Worked example: the strain along [001] under uniaxial stress at which SrTiO3 (cubic perovskite) reaches a given band gap

At what strain along [001] under uniaxial stress does the band gap of SrTiO3 (cubic perovskite) reach 2.21 eV, to within 0.01 eV? We answer this with calculations using r2SCAN+D3(BJ) in the unnamed code. Only the settings 0, +1, +2 and +3 % can be computed. Intermediate values are not available.

The first run, at 0 %, gives 2.28 eV. The opening run, at an extreme setting, gave too high a value. That leaves settings on a single side. Next is +1 %, with a result of 2.24 eV. From a linear estimate, about +1.8 % should hit the target. The closest available setting is +2 %, and its result is 2.21 eV. This lies within the tolerance, so we are finished after three runs.

All of the calculations discussed so far are summarised below, in the order in which they were made.

```json
[
  {"strain (%)": 0, "band gap (eV)": 2.28},
  {"strain (%)": 1, "band gap (eV)": 2.24},
  {"strain (%)": 2, "band gap (eV)": 2.21}
]
```